### Adjusting the pressure to set the density of HfTi3Se8 (C2/m)

The search concerned HfTi3Se8 (C2/m): at which pressure would its density be 5.838 g/cm³, within 0.010 g/cm³? It was carried out with PET-MAD-S 1.6 in UPET 0.3.1. No settings other than 0, 0.5, 1, 1.5 and 2 GPa could be used for the runs.

The value obtained in the first run, at 0 GPa, was 5.782 g/cm³.

The current result was too low. As pressure raises the density, the setting was moved to 0.5 GPa, where the value came out at 5.838 g/cm³.

This lay within the tolerance of the target, and the search ended there after two runs.